## Search among crystals that contain aluminium for a given minimum direct gap

Which of 12 crystals that contain aluminium has a minimum direct gap of 7.334 eV, within 0.200 eV? Candidates are calculated one after another with G0W0@PBE, run in VASP. Relaxation of the structures was done earlier, with r2SCAN, a different method.

The candidates, with their known mean atomic mass:

| candidate | mean atomic mass (u) |
|---|---|
| Sr2AlSbO6 (Fm-3m) | 42.00 |
| AlBN2 (P3m1) | 16.45 |
| AlGaIn2O6 (Cm) | 42.23 |
| AlGa2InAs4 (Cm) | 72.62 |
| AlIn2As2P (Imm2) | 72.91 |
| Al2SbP (P3m1) | 51.67 |
| CaTiAl2O6 (R32) | 23.79 |
| YAl3O6 (R3) | 26.58 |
| MgAlGaSe4 (I-4) | 62.41 |
| AlInAsP (Pmm2) | 61.92 |
| AlIn3N4 (P3m1) | 53.43 |
| La2AlGaO6 (R-3) | 47.05 |

Earlier results for crystals that contain aluminium show that those with a higher mean atomic mass mostly have a smaller minimum direct gap. This was used to guide the choice.

AlIn2As2P is calculated first. Its minimum direct gap comes out as 1.196 eV. The result is too low, so a crystal with a lower mean atomic mass is taken next: YAl3O6, with 26.58 u. It gives 7.290 eV. The crystal sought has been found.